**Density of Zr2Nb3C2N3 (R3m) as a function of pressure**

Which pressure gives Zr2Nb3C2N3 (R3m) a density of 7.776 g/cm³, to within 0.020 g/cm³? Calculations with PBEsol in Quantum ESPRESSO are used to find out. Consider only 0, 3, 6 and 12 GPa, since runs at any other setting are not possible here.

The first run, at 3 GPa, gives 7.865 g/cm³.

With the value too high, the next setting is chosen on the side indicated by the fact that pressure raises the density. This is 0 GPa, and the result is 7.786 g/cm³.

The value is accepted. In total, two runs were made.